A wanted minimum direct gap for LiNbO3 (R-3c): finding the right pressure

At which pressure does the minimum direct gap of LiNbO3 (R-3c) come to 2.69 eV, within 0.01 eV? This is found out here by a series of calculations with PBEsol, carried out in Quantum ESPRESSO. It should be kept in mind that runs are possible at 0, 3, 6 and 9 GPa and at no other settings.

First, the calculation is run at 0 GPa, giving 2.66 eV.

The first run was made at an end of the range, and the value obtained was too low. Only the settings on one side therefore remain, so 6 GPa is tried next. It gives 2.72 eV.

If a straight line is drawn through the last two results, the target is reached at about 3.0 GPa. The run is made at the nearest available setting, 3 GPa, and gives 2.69 eV.

The required accuracy has been reached, and the search is finished with three runs.

The runs are collected in the following table in the order in which they were carried out.

| pressure (GPa) | minimum direct gap (eV) |
|---|---|
| 0 | 2.66 |
| 6 | 2.72 |
| 3 | 2.69 |